Target: a volume per atom of 10.93 Å³ for MgZnO2 (P-6m2), within 0.02 Å³, to be reached by adjusting the biaxial strain in the (0001) plane. Runs use PBEsol in Quantum ESPRESSO. We can run at -3, -2, -1 and 0 %, nothing in between.

First run at 0 % gives 11.17 Å³.

Stretching a crystal usually gives it more volume. With the current value too high, that points to −1 %, which gives 11.05 Å³.

By a straight line through the last two points, the target lies at about −2.0 %. The run at −2 %, the closest setting available, gives 10.94 Å³.

Close enough to 10.93 Å³, and the search stops here.